Calculations with PBEsol, performed in VASP 6.6.1, are used to find the pressure at which La2MoN2O2 (P-6m2) has a lattice parameter a of 3.467 Å, allowing a deviation of 0.002 Å. Calculations are available only at the settings 0, 1.5, 3 and 6 GPa.

A first calculation at 0 GPa gives a value of 3.481 Å. At this stage the value was too high. It is known that pressure usually shortens the lattice parameters. The search therefore turned to 3 GPa, and the result was 3.460 Å. From the last two runs, a linear estimate puts the target at roughly 2.0 GPa. At 1.5 GPa, the nearest setting available, the result is 3.471 Å. No setting satisfies the tolerance in this case. The results for 1.5 GPa and 3 GPa, which are neighbours among the available settings, bracket the target of 3.467 Å without either coming close enough. The best of them is 1.5 GPa, with 3.471 Å. On a straight line between the two results, the target corresponds to about 2.0 GPa.